Which of 15 crystals that contain europium reaches a maximum atomic spin moment of 6.67 μB, within 0.01 μB, is settled by calculation. With PBE+U in VASP, the candidates are treated one at a time. The table below lists the volume per atom of each candidate, as known from earlier calculations.

| candidate | structure | volume per atom (Å³) |
|---|---|---|
| Eu2YCo | Pnma | 30.66 |
| Eu3Ag6Pb5 | Pmmn | 26.66 |
| EuAl4Ga4Fe4 | I4/mmm | 15.09 |
| LiEu2Sn7 | P-4m2 | 30.19 |
| Eu4In12Pd | Im-3m | 26.89 |
| EuHg2O2F2 | P4/mbm | 17.95 |
| Eu3Pd4As4 | Pmmm | 21.79 |
| EuNi4P2 | P4_2/mnm | 13.46 |
| Eu2Ru5Ge9 | I4/mmm | 17.08 |
| Eu2ZnGe2O7 | P-42_1m | 15.37 |
| EuSi4Ge2C8 | Imm2 | 12.97 |
| EuBe7Au3 | R-3c | 14.53 |
| EuZn5Ga | P6_3/mmc | 18.30 |
| EuAsP9 | Cmc2_1 | 22.39 |
| EuNiAs | P6_3/mmc | 21.24 |

Earlier results for crystals that contain europium show that those with a larger volume per atom mostly have a larger maximum atomic spin moment. This guides the choice of the next candidate. The search starts with EuNi4P2. Its maximum atomic spin moment is 6.62 μB. To bring the value up, we move to a larger volume per atom and take EuNiAs, at 21.24 Å³. The calculation gives 6.71 μB. The two latest results, taken on a straight line, point to a volume per atom of roughly 17.78 Å³. We choose EuHg2O2F2, whose volume per atom of 17.95 Å³ is the nearest remaining, and obtain 6.67 μB. This crystal is therefore the one we were looking for.